Search among crystals of space group P-3m1 that contain bismuth for a wanted volume per atom

The task was to find which of 8 crystals of space group P-3m1 that contain bismuth had a volume per atom of 29.5 Å³, within 0.6 Å³. The volume per atom was calculated with SevenNet-0 in SevenNet for one candidate at a time. Before the search, the mean atomic mass of every candidate was already known. The values are listed here.

```
candidate    mean atomic mass (u)
Ag3Bi2SbS6                  87.97
Mg3Bi2                      98.17
LaLu2BiO6                   79.38
LaSc2BiO6                   53.38
Rb2Al2Bi2O7                 58.07
YbMg2Bi2                   127.92
LaGa2BiO6                   58.33
YBiO3                       69.18
```

Previous results for crystals of space group P-3m1 that contain bismuth pointed to a larger volume per atom in those with a higher mean atomic mass, and this served as the guide for the search.

The calculation for the first candidate, YBiO3, gave 14.8 Å³. That was too low, so a crystal with a higher mean atomic mass came next: YbMg2Bi2, whose mean atomic mass was 127.92 u. It gave 30.8 Å³. That was too high, so a crystal with a lower mean atomic mass came next: Ag3Bi2SbS6, whose mean atomic mass was 87.97 u. It gave 22.3 Å³. The value fell short of the target, so the search turned to a crystal with a higher mean atomic mass, Mg3Bi2 at 98.17 u. The result was 29.1 Å³. This was the crystal we had been looking for, and the search ended there.